Calculations with r2SCAN+D3(BJ) in the unnamed code are performed on one candidate at a time to find which of 9 crystals that contain selenium has a density of states near the Fermi level of 0.379 states/eV per atom, within 0.009 states/eV per atom. The geometries used here had been obtained beforehand by relaxation with PBE+D3(BJ). The following table gives the mean atomic mass of every candidate, which is known in advance.

```
candidate    structure  mean atomic mass (u)
TaSeS           P2_1/m                    97
NbPtTe2Se2          Pm                   117
ReMoSe2S2        P-6m2                    84
Ga2Cu2TeSe3        R3m                    79
ScBi3Te2Se         R3m                   144
HfTaSe3S            Cm                   105
TaPtTe2Se2          Pm                   132
ZrTiSe4           P2/m                    76
LuNbSe4          P-6m2                    97
```

Among crystals that contain selenium, a higher mean atomic mass has been found in earlier results to go mostly with a higher density of states near the Fermi level, and the selection was guided accordingly.

The first crystal examined is ZrTiSe4, and its density of states near the Fermi level is 0.129 states/eV per atom.

This result is too low, so a crystal with a higher mean atomic mass is taken next: LuNbSe4, with a mean atomic mass of 97 u. It gives 1.056 states/eV per atom.

Linear estimation based on the previous two results points to a mean atomic mass of about 82 u. Accordingly, ReMoSe2S2, with 84 u, is calculated next, giving 0.381 states/eV per atom.

This crystal meets the target within the tolerance and is thus the one being looked for.